I ask which of 11 crystals of space group Pmm2 that contain antimony has a density of 9.63 g/cm³, within 0.20 g/cm³, and calculate the density one candidate at a time with r2SCAN in VASP 6.6.1.

I use the known mean atomic mass of the candidates, given below, to guide the search.

\begin{tabular}{lr}
\hline
candidate & mean atomic mass (u) \\
\hline
ZnIn2SnSb4 & 112.60 \\
InBSbP & 69.59 \\
Al5GaSb6 & 77.93 \\
GaIn3Sb3As & 106.80 \\
Al2Ga2SbAs3 & 67.49 \\
In4SbP2N & 82.12 \\
Al3InSb4 & 85.35 \\
Al4SbAs3 & 56.81 \\
GaInSbAs & 95.31 \\
Cu3SbSe4 & 78.54 \\
Au2Pd2SnSb & 141.21 \\
\hline
\end{tabular}

I guide the selection by a trend seen in earlier results for crystals of space group Pmm2 that contain antimony: a higher mean atomic mass mostly comes with a higher density.

I begin with Al4SbAs3 and find a density of 3.87 g/cm³. Since the value is too low, the next candidate should have a higher mean atomic mass. I take ZnIn2SnSb4 (112.60 u), which yields 5.58 g/cm³. With the result below the target, I move to Au2Pd2SnSb, whose mean atomic mass of 141.21 u is higher. The calculation gives 10.92 g/cm³. For a target of 9.63 g/cm³, the results so far narrow the expected mean atomic mass to the interval from 112.60 u to 141.21 u. None of the untried candidates lies within this interval, and the search therefore ends without a hit. The best result, obtained for Au2Pd2SnSb, was 10.92 g/cm³.